## Finding the pressure at which SiC (P6_3mc) reaches a target lattice parameter a

To answer at which pressure the lattice parameter a of SiC (P6_3mc) reaches 3.022 Å within 0.003 Å, runs with MEAM in LAMMPS 22 Jul 2025 are carried out. Within this work, runs are possible at 0, 5, 10 and 15 GPa and at no other settings.

Starting at 5 GPa, the calculation gives 3.041 Å.

It is known that pressure usually shortens the lattice parameters. With the present value too high, the next run therefore uses 10 GPa, which yields 3.022 Å. The tolerance is satisfied at this point, which concludes the search.